## Finding the strain along [001] under uniaxial stress that gives KNaFeF4 (I4mm) a target mean nearest-neighbour distance

We ask at which strain along [001] under uniaxial stress the mean nearest-neighbour distance of KNaFeF4 (I4mm) reaches 2.1517 Å, within 0.0020 Å. We answer this with SevenNet-l3i5+D3(BJ) calculations in SevenNet 0.13.0. Calculations are available only at -2, -1, 0, +1 and +2 %.

We begin with 0 %, which gives 2.1474 Å.
The current result is too low. It is known that stretching a crystal usually moves its atoms apart. This points to +2 %, which yields 2.1661 Å.
The values at 0 % and +2 % lie on either side of the target. A run at +1 % in between yields 2.1567 Å.
No available setting meets the target. The neighbouring settings 0 % and +1 % bracket 2.1517 Å, but both miss the tolerance. 0 % comes closest and gives 2.1474 Å. A straight line between the two results crosses the target near +0.5 %.